Calculations with MEAM in LAMMPS are used to find at which pressure the lattice parameter c of Co3Cu5 (P-6m2) comes to 7.06 Å, within 0.01 Å. Runs could be performed at 0, 4, 8 and 12 GPa and at no other settings.

The search begins at 0 GPa, which gives 7.25 Å. The value so far was too high. Since pressure usually shortens the lattice parameters, the next run moved to 4 GPa, which gave 7.18 Å. A straight line through the last two runs reaches the target at about 10.9 GPa. The nearest available setting is 12 GPa, which gives 7.06 Å. The result falls within the tolerance, which concluded the search.